**Which strain along [0001] under uniaxial stress gives Ga3AlN4 (P3m1) the minimum direct gap we want**

So for Ga3AlN4 (P3m1), we're looking for the strain along [0001] under uniaxial stress where the minimum direct gap comes out at 2.65 eV, within 0.01 eV. The runs are r2SCAN, done in VASP 6.6.1. We can't pick any setting we like. We can run at -1.6, -0.8, 0, +0.8 and +1.6 %, and only there.

Let's begin at +1.6 %. We get 2.57 eV.

Too low at the extreme setting. So we can drop that end and look only the other way. 0 % is next. The result is 2.72 eV.

The straight line through the last two results reaches the target near +0.75 %. So next is +0.8 %, the closest we have. That gives 2.65 eV.

This one is within the tolerance. So we are finished. It took three runs.